The question addressed here is at which biaxial strain in the (0001) plane the density of WMoTe2Se2 (P-6m2) comes to 8.573 g/cm³ within 0.030 g/cm³. Calculations with PBE+D3(BJ) in GPAW provide the answer. Calculations are available only at the settings -1.2, 0, +1.2 and +2.4 %.

The opening run is made at 0 % and gives 8.800 g/cm³.

The value obtained so far is too high. Since stretching a crystal usually lowers its density, the next run uses +2.4 %, which gives 8.476 g/cm³.

Following a straight line through the two latest results leads to about +1.7 %. The nearest setting, +1.2 %, produces 8.636 g/cm³.

No available setting meets the target within the tolerance. The target of 8.573 g/cm³ lies between the results for the neighbouring settings +1.2 % and +2.4 %, but neither result is close enough. The nearest is +1.2 %, with 8.636 g/cm³, and a linear interpolation between the two reaches the target at about +1.7 %.